Screening of crystals of space group R-3m for a target mean nearest-neighbour distance

The question addressed is which of 12 crystals of space group R-3m has a mean nearest-neighbour distance of 2.84 Å, within 0.04 Å. The mean nearest-neighbour distance is calculated one candidate at a time with PBE in VASP 6.6.1.

For all candidates, the mean atomic mass is known in advance. The values are given in the following table.

```
candidate  mean atomic mass (u)
Nb3Ru2N5                  55.09
AgAsS2                    61.73
Fe3SnPb                   98.69
GePb                     139.91
AlSn                      72.85
CuBiF4                    58.09
TiTaSi2                   71.25
Li7Ag2N3                  25.53
Y2AlAg5                   93.02
TiW                      115.85
LiAlTe2                   72.28
Sn2SbBr                  109.77
```

Among crystals of space group R-3m, a higher mean atomic mass has mostly been found together with a larger mean nearest-neighbour distance in earlier results. The choice of the next candidate is guided by this.

A first calculation was made for AgAsS2, giving 2.65 Å. To bring the result up, a candidate with a higher mean atomic mass is needed. The next calculation is for AlSn, with a mean atomic mass of 72.85 u, and gives 3.13 Å. According to a straight line through the last two results, a mean atomic mass of about 66.13 u is needed. The nearest remaining candidate, TiTaSi2 (71.25 u), gave 2.55 Å. Since the result was too low, LiAlTe2 was chosen next for its higher mean atomic mass of 72.28 u. A value of 2.87 Å was obtained. For LiAlTe2, a value of 2.87 Å was found, which meets the target of 2.84 Å. The search took four runs.